Using PBEsol in GPAW, we searched for the share of Si replaced by Ge at which the mean nearest-neighbour distance of Si (diamond) equalled 2.4073 Å within 0.0050 Å. Only 0, 25, 50, 87.5 and 100 % were open to calculation, so the answer had to be chosen from among these values.

The search started with a run at 100 %, which gave 2.4630 Å. With the first run at the end of the available range and its result too high, every remaining candidate lay on one side. We took 50 % next and obtained 2.4065 Å. This fell within the tolerance, so the search was complete after two runs. Between the runs, interpolation gave about 50.7 % as the setting for exactly 2.4073 Å.